**Adjusting the biaxial strain in the (0001) plane to set the density of AlAs (wurtzite)**

Using PBE in GPAW, we look for the biaxial strain in the (0001) plane that gives AlAs (wurtzite) a density of 3.77 g/cm³, within 0.02 g/cm³. Only a discrete set of settings can be examined here, namely -3, -1.5, 0, +1.5 and +3 %.

At +3 %, the starting point, the result is 3.42 g/cm³. It helps here to recall that stretching a crystal usually lowers its density. The value obtained so far is too low, so the next run uses 0 %, on the side this indicates, and yields 3.59 g/cm³. A straight line through the last two runs reaches the target at about -3.2 %. The nearest setting available is -3 %, which gives 3.76 g/cm³. That is within the tolerance, and the search stops here.